One candidate at a time, the density of states near the Fermi level of 8 films that contain boron is calculated with r2SCAN in GPAW 26.7.0 until one comes to 0.661 states/eV per atom within 0.010 states/eV per atom. Earlier calculations give the following mean nearest-neighbour distance for each candidate.

```
candidate         crystal structure                     film  mean nearest-neighbour distance (Å)
AlB2(11-20)                  P6/mmm                    4.5 Å                                 1.91
Ti2Al3B10(10-11)                  –  10 Å, Ti at the surface                                 1.90
RuB2(100)                      Pmmn                    4.3 Å                                 1.86
AlMoB(001)                     Cmcm                    6.2 Å                                 2.16
Al3In2B10(10-11)                  –  10 Å, In at the surface                                 1.91
MoB2(11-20)                  P6/mmm                    6.0 Å                                 1.93
BaIr2B2(101)                 I4/mmm                    3.7 Å                                 2.27
MoB(001)                       Cmcm                   10.7 Å                                 2.05
```

For films that contain boron, earlier data link a larger mean nearest-neighbour distance to a higher density of states near the Fermi level in most cases, and this steers the selection.

First comes RuB2(100). Its density of states near the Fermi level is 0.365 states/eV per atom.

As the value is below the target, AlMoB(001) is chosen next for its larger mean nearest-neighbour distance of 2.16 Å. It yields 0.661 states/eV per atom.

Close enough to 0.661 states/eV per atom, so this crystal is the one looked for.